At what pressure does the volume per atom of Ca3HfTiO7 (I4mm) come to 12.4 Å³ within 0.1 Å³? I determined this with r2SCAN calculations in VASP. The available runs cover 0, 4, 8, 12 and 16 GPa and nothing in between.

My first calculation is at 0 GPa. It gives 13.0 Å³. At this point the value was too high, and it is known that pressure lowers the volume per atom. Following that, I tried 4 GPa, which gave 12.7 Å³.

From a straight line through the last two runs I expect the target near 8.0 GPa, so I go to 8 GPa, the closest available. The result is 12.4 Å³. That is close enough, so no further runs were needed.